The question is at which pressure the Fermi velocity of AgAuPd2 (C2/m) reaches 5.54 ×10⁵ m/s, within 0.02 ×10⁵ m/s. I answered it with PBEsol calculations in Elk 10.4.9. The geometries come from an earlier relaxation with PBE. That is not the method behind the values here. The settings available to me are 0, 5, 10 and 15 GPa, and nothing in between.

Starting at 0 GPa, I got 5.26 ×10⁵ m/s. Since the first run already used a setting at the end of the range, there was nowhere to go but back. Its value had been too low. I moved to 5 GPa. That run gives 5.43 ×10⁵ m/s. A straight line through the last two runs reaches the target at about 8.2 GPa. The nearest available setting is 10 GPa, which gives 5.54 ×10⁵ m/s. That is close enough to the target of 5.54 ×10⁵ m/s, and I stopped there.